At what biaxial strain in the (0001) plane does the c-axis Drude plasma energy of PdSb (NiAs type) come to 6.365 eV, within 0.020 eV? To find out, calculations were run with PBEsol in the unnamed code. Calculations are available only at the settings 0, +1, +2 and +3 %.

The initial run is made at +3 % and gives 6.253 eV. The result of the first run, made at an end of the range, is too low. Only settings on one side are left, and +2 % comes next, giving 6.369 eV.

The result falls within the tolerance, which ends the search after two runs. Between the runs, an interpolated estimate gives about +2.03 % as the setting for exactly 6.365 eV.